Calculations with MACE-MPA-0+D3(BJ) in MACE 0.3.16 are used to search 11 crystals that contain aluminium. The target is a longitudinal speed of sound of 7.3 km/s, with a tolerance of 0.1 km/s. One candidate is calculated at a time. Below, the candidates appear with their known mean atomic mass.

```
candidate  structure  mean atomic mass (u)
YAl2CNO         R-3m                    31
Al3GaS6           R3                    34
AlGa2InO6         R3                    38
AlInCu2O4       Pnnm                    42
AlGaIn2O6      P-3m1                    42
InAlN2          P3m1                    42
LaAlO3          R-3c                    43
Al3AsP2         P3m1                    36
LaAlAu2O4       C2/m                    78
AlSiCN          P3m1                    20
Al2GaInP4      P-4m2                    45
```

Earlier results suggest a rule that holds for crystals that contain aluminium. Where the mean atomic mass is higher, the longitudinal speed of sound is mostly lower. We follow this rule in choosing candidates.

The starting candidate is Al2GaInP4. The value obtained is 6.4 km/s.

This is too low. The next candidate should have a lower mean atomic mass. We take AlGa2InO6, with a mean atomic mass of 38 u. It gives 7.1 km/s.

On a linear estimate, the target corresponds to a mean atomic mass of about 36 u. The nearest remaining candidate is Al3AsP2, with a mean atomic mass of 36 u. It yields 7.3 km/s.

The result matches the target of 7.3 km/s. This crystal is the one sought.